### WSe2 (P6_3/mmc): finding the biaxial strain in the (0001) plane that gives a chosen effective hole mass

I looked for the biaxial strain in the (0001) plane at which WSe2 (P6_3/mmc) has an effective hole mass of 0.80 mₑ, allowing 0.01 mₑ either way, and used LDA in PySCF for every run. All structures come from an earlier relaxation with rev-vdW-DF2, and I used them as they were. The available settings are -0.75, 0, +0.75 and +1.5 %. No runs are possible between or beyond these values.

My first run was at -0.75 %. It gave 0.85 mₑ. My first run used a setting at one end of the available range, and its value was already too high. That left only the settings on one side, so I ran +0.75 % next, which gave 0.78 mₑ. Following a straight line through the last two runs leads to about +0.32 %. The nearest available setting, 0 %, gave 0.81 mₑ. Since this lies within the tolerance, no further runs were needed. The search took three runs in total.

All runs mentioned so far are listed below in the order in which they were run.

| strain (%) | hole mass (mₑ) |
|---|---|
| -0.75 | 0.85 |
| 0.75 | 0.78 |
| 0 | 0.81 |